The question is at which pressure the minimum direct gap of AlGa2P3 (Cm) reaches 2.391 eV, within 0.004 eV. This is answered by calculations with HSE06@PBE in GPAW 26.7.0. The structures used were not relaxed with the present method but had been relaxed earlier with r2SCAN. Only a fixed set of settings can be used for the runs, namely 0, 1, 2, 3 and 4 GPa.

At 0 GPa, a value of 2.296 eV is obtained. A result that is too low at the edge of the range leaves only one direction open. Accordingly, 2 GPa was chosen next, giving 2.357 eV. From a straight line through the two most recent results, the target should be met near 3.1 GPa. The run was made at 3 GPa, the nearest possible setting, giving 2.382 eV. Moving in the same direction, a run at 4 GPa was made, since the last step did not go far enough. It yields 2.403 eV. The search ends without a match. The settings 3 GPa and 4 GPa are neighbours and bracket the target of 2.391 eV, yet both results lie outside the tolerance. 3 GPa comes closest, giving 2.382 eV, and linear interpolation places the target at about 3.4 GPa.